The search looked for an elastic constant C33 of 520.4 GPa, within 8.0 GPa, among 9 crystals that contain aluminium. Each candidate was calculated in turn in SevenNet at the SevenNet-0 level. The volume per atom of each candidate, known from earlier calculations, was as follows.

| candidate | structure | volume per atom (Å³) |
|---|---|---|
| ScAlB2N4 | P3m1 | 9.00 |
| Al4GaInN6 | P3m1 | 11.69 |
| Sc2Al3GaN6 | P4mm | 9.76 |
| AlInCo2Cu2 | P3m1 | 13.88 |
| YAl2GaO6 | R3 | 10.35 |
| Al4AgRhRu2 | R-3m | 14.05 |
| AlGa2AsP2 | P3m1 | 21.66 |
| Al4InBN6 | P3m1 | 10.70 |
| AlFeNi6 | P4/mmm | 11.10 |

For crystals that contain aluminium, earlier results indicated that the elastic constant C33 was mostly lower where the volume per atom was larger. This rule guided the search.

1. First, AlInCo2Cu2 was taken, giving an elastic constant C33 of 212.2 GPa.
2. To raise the value, ScAlB2N4 was calculated next, its volume per atom being 9.00 Å³ and thus smaller. The result was 517.5 GPa.

The crystal therefore met the requirement, and the search stopped here.